From 11 crystals of four elements, a crystal is to be identified whose effective electron mass is 0.36 mₑ, within 0.02 mₑ. The effective electron mass is obtained one candidate at a time from PW91 calculations in GPAW. The crystal structures had been relaxed with r2SCAN before these calculations.

The values of band gap from earlier calculations are collected in the following table.

```json
[
  {"candidate": "Na2YAgBr6 (Fm-3m)", "band gap (eV)": 2.491},
  {"candidate": "MgZnSi2As4 (I-4)", "band gap (eV)": 1.130},
  {"candidate": "Cd2PbTe2Se (Imm2)", "band gap (eV)": 0.996},
  {"candidate": "MgZnCd4S6 (P3m1)", "band gap (eV)": 1.366},
  {"candidate": "BaCaHf2O6 (I4mm)", "band gap (eV)": 3.690},
  {"candidate": "TiSn2Pb3O9 (Pm)", "band gap (eV)": 1.769},
  {"candidate": "Zn2Cd2HgTe5 (Cm)", "band gap (eV)": 0.435},
  {"candidate": "Si2GeSnO8 (P1)", "band gap (eV)": 3.155},
  {"candidate": "AlInB2P4 (Amm2)", "band gap (eV)": 0.528},
  {"candidate": "Mg4TeSeS2 (Cm)", "band gap (eV)": 1.980},
  {"candidate": "CaMg2CdSe4 (Cm)", "band gap (eV)": 1.932}
]
```

Among crystals of four elements, a larger band gap has in earlier results mostly gone with a larger effective electron mass, and the search is guided accordingly.

For BaCaHf2O6, the first candidate, the calculation gives 0.59 mₑ. The value is too high. Taking Na2YAgBr6 next, whose band gap is 2.491 eV and thus smaller, gives 0.37 mₑ. This crystal is therefore the one sought, and the search ends.